# The mean nearest-neighbour distance of Ti2GaC (P6_3/mmc) as a function of the thickness of a film with (10-10) faces

For Ti2GaC (P6_3/mmc), the mean nearest-neighbour distance depends on the thickness of a film with (10-10) faces. The aim is a mean nearest-neighbour distance of 2.2217 Å, within 0.0020 Å. We calculate it with PBEsol in the unnamed code. Calculations are available only at the following settings: 5.3, 7.9, 10.5 and 13.2 Å.

A first calculation at 5.3 Å yields 2.2071 Å. The value from the first run is too low. That run used the outermost setting, so nothing lies further in that direction. We therefore turn to 10.5 Å, and obtain 2.2291 Å. Between 5.3 Å and 10.5 Å the value must pass the target. The setting 7.9 Å lies in that interval. It gives 2.2211 Å. This is within the tolerance. No further run is needed.